For Cd2SiGeP4 (I-4), which share of P replaced by As brings the Young's modulus to 87.71 GPa, within 1.00 GPa? We calculate it with PBEsol, using the unnamed code. The settings we can actually compute are 0, 25, 50, 75 and 100 %, and no others.

Run one, at 25 %: 93.66 GPa. That is too high. One run does not tell us which way to go, so we try 0 % next and get 99.36 GPa. From the last two runs, a straight line gives about 51 %. Closest available is 50 %, which gives 88.27 GPa. That lands within the tolerance around the target 87.71 GPa, and we stop.